### Finding the biaxial strain in the (111) plane at which ZnTe (zinc blende) has the wanted volume per atom

For ZnTe (zinc blende), the task is to tune the biaxial strain in the (111) plane until the volume per atom is 29.1 Å³, within 0.1 Å³. Each setting is calculated with PBE in VASP. Only the settings -1, 0, +1 and +2 % are available for runs.

At 0 %, the starting point, the result is 29.5 Å³.

Our current value was too high. Physics helps here: stretching a crystal usually gives it more volume. That fixes the side of the next setting, −1 %, and the run there gave 29.1 Å³. The value is within the tolerance, and we stopped the search at this point, after two runs in total.